The question is which pressure gives WS2 (P6_3/mmc) a c-axis lattice thermal conductivity at 300 K of 15 W/(m K), within a tolerance of 1 W/(m K). Each step is a calculation with rev-vdW-DF2, carried out in Quantum ESPRESSO 7.5. Because runs can only be performed at 0, 2, 4 and 6 GPa, the question comes down to choosing among these settings.

The search begins at 4 GPa, where the result is 11 W/(m K). Since the value is too low and the direction is not yet known, a second run is made at 0 GPa. It yields 3 W/(m K). A straight line through the last two runs reaches the target at about 6.0 GPa. The nearest available setting is 6 GPa, which gives 15 W/(m K). This is within the tolerance of the target value, so no further runs are needed.